The target is a Young's modulus of 109.2 GPa, within 6.0 GPa, and the candidates are 12 crystals of space group Pm. Calculations with PET-OMat-S in UPET are run for one candidate after another. For each candidate, the volume per atom is already known from previous calculations and is listed below.

```
candidate      volume per atom (Å³)
ZrPt7Si5Ge3                    16.5
TaCo4Ni3Si4                    11.7
AlIn5SbAs4P                    29.0
TaNi2PtSi4                     14.3
Al3In5Sb6P2                    31.2
Pt3IrSi4                       15.1
Sc3B5P8                        15.0
VNi2PtSi4                      13.9
Ti3Ni4Si                       13.0
Si4GePbN8                      12.1
CoNi5Cu2                       11.0
Zn2CdHgTe2Se2                  29.9
```

Earlier results for crystals of space group Pm show that those with a larger volume per atom mostly have a lower Young's modulus. The next candidate is chosen with this in mind. For the first candidate, VNi2PtSi4, the calculation gives 126.9 GPa. Since the value is too high, a candidate with a larger volume per atom is chosen next. This is ZrPt7Si5Ge3, whose volume per atom is 16.5 Å³, and its result is 109.7 GPa. That meets the target of 109.2 GPa within the tolerance, and the search stops after two runs.